# Finding a crystal with a target change in volume per atom among bismuth-doped crystals

The question here is which of 12 bismuth-doped crystals has a change in volume per atom of 0.87 %, within 0.10 %. The change in volume per atom was calculated with PBE in VASP 6.6.1, for one candidate at a time.

The table below gives the distance to the site's neighbours for each candidate, as obtained in earlier calculations.

| candidate | crystal structure | defect | mean distance to neighbours (Å) |
|---|---|---|---|
| PtSnSe | P2_13 | Bi-doped, cell of 24 atoms | 2.74 |
| SbAs4 | C2/m | Bi-doped, cell of 30 atoms | 3.11 |
| ZnHgC2O6 | R-3 | Bi-doped, cell of 40 atoms | 2.42 |
| HfGeO4 | I4_1/a | Bi-doped, cell of 24 atoms | 2.12 |
| Si3Ge5 | P-43m | Bi-doped, cell of 32 atoms | 2.73 |
| MgMnTe2 | P-4m2 | Bi-doped, cell of 32 atoms | 3.08 |
| Hf3Ge3N8 | P-6 | Bi-doped, cell of 28 atoms | 2.20 |
| K2Te | Immm | Bi-doped, +1% biaxial strain in the (110) plane, cell of 24 atoms | 3.66 |
| SiGeSn2O8 | Pmmm | Bi-doped, cell of 48 atoms | 2.19 |
| SnPb2S3 | P-3m1 | Bi-doped, cell of 24 atoms | 2.91 |
| Cu2ZnSnSe4 | I-42m | Bi-doped, cell of 32 atoms | 2.79 |
| V6SnSb | Pm-3 | Bi-doped, cell of 32 atoms | 2.81 |

Among bismuth-doped crystals, a larger distance to the site's neighbours mostly goes with a smaller change in volume per atom, according to earlier results. This guides which candidate to try next.

The search begins with Bi-doped SiGeSn2O8. Its change in volume per atom is 1.90 %. Since the result is too high, we moved to a larger distance to the site's neighbours and calculated Bi-doped Si3Ge5 (2.73 Å), obtaining 2.72 %. Here the rule of thumb does not hold: Bi-doped Si3Ge5 moves the result away from the target. Other factors besides the distance to the site's neighbours evidently matter, and the search continues. Since the result is too high, we moved to a larger distance to the site's neighbours and calculated Bi-doped SbAs4 (3.11 Å), obtaining 0.90 %. The search is complete: this is the crystal being looked for.